The question was which of these 10 crystals of space group Amm2 has a maximum zone-centre phonon frequency without LO shift of 784.47 cm⁻¹, give or take 10.00 cm⁻¹. I ran the candidates one by one with MACE-MPA-0+D3(BJ) in MACE. Earlier calculations give the mean nearest-neighbour distance for each candidate:

```
candidate   mean nearest-neighbour distance (Å)
Ba2SrTi3O9                               2.0711
ZnSn3O4                                  2.1142
MgSiSb2O8                                1.8456
ZnSnO3                                   1.9865
MgSiP2O8                                 1.5946
Ba3Ti2SnO9                               2.1131
MgSiAs2O8                                1.7380
KScHf2O6                                 2.0933
LaNbPb2O6                                2.0881
KYTi2O6                                  2.0229
```

Earlier results for crystals of space group Amm2 show that those with a larger mean nearest-neighbour distance mostly have a lower maximum zone-centre phonon frequency without LO shift. I used that to pick the next candidate. First up was MgSiP2O8. The result was 1229.07 cm⁻¹. Too high. Next was KYTi2O6, with a larger mean nearest-neighbour distance of 2.0229 Å. The result was 800.57 cm⁻¹. From the last two results, a linear estimate suggests a mean nearest-neighbour distance of about 2.0390 Å. So I ran Ba2SrTi3O9, whose mean nearest-neighbour distance of 2.0711 Å is closest. That gave 787.39 cm⁻¹. This one fits, so I stopped here.